### Crystals that contain phosphorus: search for a set formation energy

Which of 10 crystals that contain phosphorus had a formation energy of −0.55 eV/atom, to within 0.05 eV/atom, was determined by calculating one candidate at a time with PBE in CP2K.

The table below gave the known mean atomic mass of each candidate.

| candidate | mean atomic mass (u) |
|---|---|
| BaCaYPO6 (F-43m) | 39.3 |
| Al6PN5 (P3m1) | 21.9 |
| In5As2P3 (Imm2) | 81.7 |
| Ca2SnPCl3 (P4/mmm) | 48.0 |
| HfTi3P3C (R3m) | 53.4 |
| SrHfP6 (Cm) | 56.5 |
| Na2TaNbP4 (C2/m) | 55.5 |
| In7As2P3N2 (Imm2) | 76.8 |
| Al3Ga3As4P2 (P-4m2) | 54.3 |
| Ga2B3P2N3 (Cm) | 27.6 |

The choice of candidates followed earlier results for crystals that contain phosphorus, in which a higher mean atomic mass mostly came with a higher formation energy.

The first candidate, SrHfP6, gave a formation energy of −0.43 eV/atom.

The value lay above the target. HfTi3P3C, with a lower mean atomic mass of 53.4 u, was calculated next and gave −1.04 eV/atom.

A result that low called for a higher mean atomic mass. The next candidate, Na2TaNbP4, with a mean atomic mass of 55.5 u, gave −0.53 eV/atom.

This was the crystal that had been looked for, and the search ended.